Which of 10 crystals that contain cadmium has a mean nearest-neighbour distance of 2.881 Å, within 0.030 Å? The mean nearest-neighbour distance is calculated with PET-OMat-S in UPET 0.3.1, one candidate at a time. We already know the mean atomic mass of all candidates. Here it is:

```
candidate,structure,mean atomic mass (u)
Cd2GeSnAs4,Aem2,89.5
AlCd,R-3m,69.7
Zn3CdSe4,Pm,78.1
Cd2AsCl,R-3m,83.8
CaCdO2,P-4m2,46.1
Cd2Sn2AsP3,C2,78.8
CdPb4SeS4,Cm,114.8
ScAlCdPt,F-43m,94.9
BaMgCd4Sb4,P2/m,109.8
MgHfCdGeO6,R3,48.4
```

Past calculations on crystals that contain cadmium point to a trend. A higher mean atomic mass mostly comes with a larger mean nearest-neighbour distance. This guides the choice of candidates.

The search opens with Cd2GeSnAs4. Its mean nearest-neighbour distance is 2.558 Å.

The result falls short. We turn to a crystal with a higher mean atomic mass: BaMgCd4Sb4, at 109.8 u. Its result is 2.985 Å.

This is above the target. A candidate with a lower mean atomic mass should help, and ScAlCdPt has one, at 94.9 u. Its result is 2.861 Å.

This crystal is the one the search was looking for.